# Finding the shear strain between [001] and [110] at which AlAs (zinc blende) reaches a target band gap

The band gap of AlAs (zinc blende) should come to 1.073 eV, within 0.010 eV. Calculations in GPAW with LDA show at which shear strain between [001] and [110] this happens. Runs are possible only at 0, +1.5, +3 and +4.5 %.

The first try uses 0 % and yields 1.322 eV.

The first run sits at an end of the available range, and its value is too high. This leaves settings on one side only. The next run uses +3 % and gives 1.165 eV.

A straight line through the last two results puts the target at roughly +4.8 %. At +4.5 %, the nearest setting available, the value is 1.068 eV.

This meets the target of 1.073 eV within the tolerance, and the search stops.

The following table gives every run, in the order it was made.

\begin{tabular}{lr}
\hline
strain (\%) & band gap (eV) \\
\hline
0 & 1.322 \\
3 & 1.165 \\
4.5 & 1.068 \\
\hline
\end{tabular}